The target is a volume per atom of 16.11 Å³ ± 0.04 Å³ for NbGe2 (I4/mmm). The biaxial strain in the (001) plane is varied and each setting is evaluated with PBEsol in GPAW 26.7.0. Calculations are available only at the following settings: -1.5, -0.75, 0, +0.75 and +1.5 %.

An initial run at 0 % gives 15.94 Å³.
It is known that stretching a crystal usually gives it more volume. As the value so far is too low, the search moves to +0.75 %, which gives 16.12 Å³.
With this result inside the tolerance, the search concludes after two runs.